# Matching a target density of states near the Fermi level within crystals that contain lead

Using PBEsol in VASP, we calculate the density of states near the Fermi level of 11 crystals that contain lead one by one until one comes within 0.02 states/eV per atom of 0.21 states/eV per atom. Before these calculations, all structures were relaxed with r2SCAN. The mean atomic mass is already known for every candidate, as listed below.

```json
[
  {"candidate": "PdPb2", "structure": "I4/mcm", "mean atomic mass (u)": 173.6},
  {"candidate": "GeSn2Pb3", "structure": "P3m1", "mean atomic mass (u)": 155.3},
  {"candidate": "Sr2NbPbO6", "structure": "P4/mmm", "mean atomic mass (u)": 57.1},
  {"candidate": "HgRhPb4", "structure": "I422", "mean atomic mass (u)": 188.7},
  {"candidate": "Si3Sn2Pb3", "structure": "Pm", "mean atomic mass (u)": 117.9},
  {"candidate": "CdPbTe2", "structure": "R-3m", "mean atomic mass (u)": 143.7},
  {"candidate": "Zn3Ag3Pb2", "structure": "Pmm2", "mean atomic mass (u)": 116.8},
  {"candidate": "Sr2NbPbO6", "structure": "P4mm", "mean atomic mass (u)": 57.1},
  {"candidate": "GeSnPb6", "structure": "P-42m", "mean atomic mass (u)": 179.3},
  {"candidate": "Si3Ge2PbC2", "structure": "Cmm2", "mean atomic mass (u)": 57.6},
  {"candidate": "Sr2NbPbO6", "structure": "I4/m", "mean atomic mass (u)": 57.1}
]
```

Among crystals that contain lead, a higher mean atomic mass has mostly gone together with a higher density of states near the Fermi level in earlier results, which helps guide the choice here.

First up is CdPbTe2, with a density of states near the Fermi level of 0.11 states/eV per atom.

Since that falls short, we go for a higher mean atomic mass. GeSnPb6, with a mean atomic mass of 179.3 u, gives 0.26 states/eV per atom.

From the last two results, a straight line suggests a mean atomic mass of about 167.4 u. Among the remaining crystals, PdPb2 with 173.6 u is closest. It gives 0.51 states/eV per atom.

The result for PdPb2 went the wrong way, so the mean atomic mass alone does not decide it. We continue with the search. To bring the value down, we choose a crystal with a lower mean atomic mass, namely GeSn2Pb3 (155.3 u). The result is 0.21 states/eV per atom.

This is close enough to the target of 0.21 states/eV per atom, so the search ends with this crystal after four runs.